# Finding the biaxial strain in the (001) plane at which AlInP2 (P-4m2) reaches a chosen volume per atom

Calculations with rVV10 in Quantum ESPRESSO 7.5 are used to find out which biaxial strain in the (001) plane brings the volume per atom of AlInP2 (P-4m2) to 24.05 Å³, to within 0.04 Å³. No settings other than -1, 0, +1 and +2 % can be used in the calculations.

The search starts at 0 %, where the result is 23.74 Å³. Because stretching a crystal usually gives it more volume, and the value at this point is too low, it makes sense to move to +2 %. This run gave 24.18 Å³.

A linear estimate from the last two runs gives about +1.4 %. The next run is therefore made at +1 %, the nearest available setting, and gives 23.97 Å³. The target of 24.05 Å³ lies between the results for +1 % and +2 %, which are neighbouring settings, but neither result is within the tolerance. The closest is +1 %, with 23.97 Å³. A straight line between the two results reaches the target at about +1.4 %.